The search covers 8 crystals of space group Pmc2_1 and stops at one whose mean nearest-neighbour distance is 1.9661 Å, within 0.0200 Å. Calculations use vdW-DF3-opt1 in Quantum ESPRESSO, one candidate per run.

The mean atomic mass of each candidate is already known and is listed below.

\begin{tabular}{lr}
\hline
candidate & mean atomic mass (u) \\
\hline
ZnAlNO & 31 \\
GaInAsP & 73 \\
InAlN2 & 42 \\
AlBN2 & 16 \\
GaInSbAs & 95 \\
ZnInNO & 53 \\
ZnGaNO & 41 \\
GaInAsN & 68 \\
\hline
\end{tabular}

Among crystals of space group Pmc2_1, a higher mean atomic mass mostly goes with a larger mean nearest-neighbour distance, according to earlier results. This guides the choice of candidates. First calculated is ZnAlNO. Its mean nearest-neighbour distance comes out as 1.8703 Å. With the value too low, ZnGaNO follows, with a higher mean atomic mass of 41 u. It yields 1.9208 Å. A straight line through the last two results puts the target at a mean atomic mass of about 50 u. Of the remaining candidates, ZnInNO comes nearest, at 53 u, and gives 2.0295 Å. From the last two results, a linear estimate puts the target at about 46 u in mean atomic mass. Among those left, InAlN2 is nearest at 42 u, and its result is 1.9650 Å. With this value inside the tolerance, the crystal is the one sought, and the workflow finishes after four runs.